This part looks for a crystal among 13 crystals of space group R32 whose formation energy is -2.9224 eV/atom, with a tolerance of 0.0800 eV/atom. Candidates are calculated one after the other with SevenNet-0+D3(BJ), using SevenNet. Each candidate's mean atomic mass is known in advance and appears in the table below.

| candidate | mean atomic mass (u) |
|---|---|
| AlInO3 | 38 |
| CaZrAl2O6 | 28 |
| NaLiBi2O6 | 54 |
| BaHfAl2O6 | 47 |
| CsLiBi2O6 | 65 |
| RbLiBi2O6 | 61 |
| Sc2H3Br3 | 42 |
| SrTiAl2O6 | 29 |
| BaAl2SnO6 | 41 |
| KLiBi2O6 | 56 |
| BaZrAl2O6 | 38 |
| LaScAl2O6 | 33 |
| LaAl2BiO6 | 50 |

For crystals of space group R32, previous calculations suggest that a higher mean atomic mass usually goes together with a higher formation energy. The search made use of this trend.

1. The first candidate is LaAl2BiO6, and its formation energy comes out as -2.8330 eV/atom.
2. This is too high, so the next candidate has a lower mean atomic mass: Sc2H3Br3, with 42 u. It gives -1.1744 eV/atom.
3. Here the rule of thumb fails, because the result for Sc2H3Br3 moved away from the target. The mean atomic mass alone does not decide the outcome, so the search continues. Since the result is above the target, a crystal with a lower mean atomic mass is chosen next. This is CaZrAl2O6, whose mean atomic mass is 28 u, and it gives -3.1832 eV/atom.
4. The last two results give a straight line. The target lies at a mean atomic mass of about 30 u. Of the candidates left, SrTiAl2O6 is closest (29 u). It gives -2.9364 eV/atom.

This result is close enough to the target of -2.9224 eV/atom, so the search ends with this crystal after four runs.